Calculations with PBEsol, carried out in VASP, were used to determine the strain along [0001] under uniaxial stress at which the density of Na2Nb3S6 (R32) equals 4.05 g/cm³ within 0.01 g/cm³. Calculations are available only at the following settings: -1, 0, +1 and +2 %.

Starting at +1 %, the value obtained is 4.08 g/cm³. As stretching a crystal usually lowers its density, and the value obtained so far was too high, the search continued with +2 %. The result was 4.05 g/cm³. The search is complete. The setting +2 % gives 4.05 g/cm³, within the tolerance.